**Films that contain tungsten screened for a given density of states near the Fermi level**

We searched 11 films that contain tungsten for one with a density of states near the Fermi level of 0.71 states/eV per atom, within 0.03 states/eV per atom, calculating the density of states near the Fermi level of each candidate in turn with PBEsol in the unnamed plane-wave code.

The table below gives the mean nearest-neighbour distance for each candidate, taken from calculations made earlier.

| candidate | crystal structure | film | mean nearest-neighbour distance (Å) |
|---|---|---|---|
| NbW8(100) | I4/mmm | 4.8 Å | 2.6263 |
| Ta2WMoN4(010) | Cm | 4.6 Å | 1.9860 |
| TiAl2W3C2(11-20) | P3m1 | 4.5 Å | 2.1954 |
| VCo2WSi2(010) | Pmc2_1 | 6.8 Å | 2.3155 |
| NiW(110) | – | 9 Å, W at the surface | 2.5449 |
| VW2Si6(010) | C2/m | 4.5 Å | 2.5044 |
| ThWB4(010) | Cmmm | 9.6 Å | 2.0294 |
| NbWSi2C4(11-20) | P3m1 | 7.8 Å | 1.8989 |
| CoW(11-20) | WC type | 8.1 Å | 2.4631 |
| VW3(010) | Cmmm | 11.1 Å | 2.6382 |
| TaW3Mo(010) | Fmm2 | 9.0 Å | 2.6922 |

Earlier results for films that contain tungsten showed that those with a larger mean nearest-neighbour distance mostly had a higher density of states near the Fermi level, and this guided the choice of candidates.

The first candidate was Ta2WMoN4(010), whose density of states near the Fermi level came out at 0.37 states/eV per atom. The result was below the target, and we moved to a larger mean nearest-neighbour distance with VCo2WSi2(010) (2.3155 Å), which gave 1.14 states/eV per atom. Drawing a straight line through the last two results gave a mean nearest-neighbour distance of about 2.1315 Å for the target. We chose TiAl2W3C2(11-20), whose mean nearest-neighbour distance of 2.1954 Å was nearest among those left, and obtained 0.73 states/eV per atom. With this result close enough to 0.71 states/eV per atom, the search among the crystals was complete.